Screening films with (010) faces by their electron affinity

Which of these 12 films with (010) faces has an electron affinity of 5.0 eV, within 0.1 eV? The electron affinity is calculated for one candidate at a time with r2SCAN+rVV10 in the unnamed plane-wave code. All structures had been relaxed with r2SCAN before these calculations.

For reference, the table below gives the band gap of the candidates, taken from earlier calculations.

\begin{tabular}{lrrr}
\hline
candidate & crystal structure & film & band gap (eV) \\
\hline
GaIn3P4(010) & Cm & 10.2 Å & 1.33 \\
TaVO5(010) & P2\_1/m & 3.7 Å & 2.27 \\
Cu2GeSe3(010) & Cc & 17.9 Å & 0.25 \\
LiCoF4(010) & P2\_1/c & 9.6 Å & 0.89 \\
SnPb4Te2S3(010) & I4mm & 6.2 Å & 0.80 \\
Al2Ga2AsP3(010) & Cm & 5.9 Å & 0.71 \\
CrIn2TeO8(010) & Cmmm & 3.4 Å & 0.25 \\
PbSO3(010) & P2\_1/m & 5.3 Å & 3.75 \\
CdPbAsP(010) & Cc & 12.9 Å & 0.39 \\
AlGaO3(010) & Cc & 8.4 Å & 3.68 \\
Cd2Hg3Te3Se2(010) & Cm & 9.2 Å & 1.16 \\
ZnCd2Hg3Te3S3(010) & Cm & 6.5 Å & 1.25 \\
\hline
\end{tabular}

Among films with (010) faces, a larger band gap has mostly gone with a smaller electron affinity in earlier results. That guides the choice here. The first candidate is LiCoF4(010). Its electron affinity comes out at 7.5 eV. Since the result is too high, we turn to AlGaO3(010), which has a larger band gap (3.68 eV). It gives 3.7 eV. That is too low, so next is a crystal with a smaller band gap. This is TaVO5(010), at 2.27 eV, and it gives 4.9 eV. Found it after three runs. The search ends.